# Matching a target net spin moment per atom within films that contain iron

We are looking for a crystal among 10 films that contain iron with a net spin moment per atom of 1.013 μB, give or take 0.070 μB. Each candidate is calculated in turn with LDA in CP2K 2026.2. Before these calculations, all structures were relaxed with PBEsol.

From previous calculations, we already know the density of states near the Fermi level of every candidate. They are listed below.

| candidate | crystal structure | film | DOS within 0.2 eV of the Fermi level (states/eV per atom) |
|---|---|---|---|
| MnFeCoNi(110) | Pmm2 | 4.0 Å | 1.0 |
| Mn2Fe3(100) | C2/m | 5.7 Å | 1.4 |
| MnFe(110) | CsCl type | 3.9 Å | 1.7 |
| Fe3Ni(111) | Cu3Au type | 6.0 Å | 1.2 |
| MnFe2Co(110) | P4mm | 3.9 Å | 1.1 |
| FeGe(001) | P2_13 | 4.6 Å | 0.9 |
| FeB4(001) | Pnnm | 9.0 Å | 0.3 |
| Fe2Co(001) | Fmmm | 11.9 Å | 0.8 |
| Fe5Ge3Sn2(10-10) | – | 7 Å, Sn at the surface | 0.8 |
| NaFe2Sb2(100) | I4/mmm | 3.5 Å | 0.6 |

In earlier results for films that contain iron, the crystals with a larger net spin moment per atom were mostly the ones with a higher density of states near the Fermi level, so we use the density of states near the Fermi level to guide the search.

Our first calculation is for Fe5Ge3Sn2(10-10). The result is 0.933 μB.

Since that falls short, we go for a higher density of states near the Fermi level. FeGe(001), with a density of states near the Fermi level of 0.9 states/eV per atom, gives 1.042 μB.

This crystal meets the target of 1.013 μB within the tolerance, and the search ends.